Calculations with MEAM (LAMMPS) were used to establish which pressure brings the volume per atom of Fe7Co4Ni3 (P4/mmm) to 11.557 Å³, with a tolerance of 0.040 Å³. Runs are restricted to 0, 4, 8 and 16 GPa.

The search begins at 4 GPa, where the result is 11.358 Å³.

So far the result is too low, and pressure lowers the volume per atom. The search therefore moves to 0 GPa, where the value is 11.579 Å³.

That is close enough to 11.557 Å³, and the search concludes after two runs.

Exactly 11.557 Å³ would correspond to about 0.40 GPa, as interpolation between the runs shows.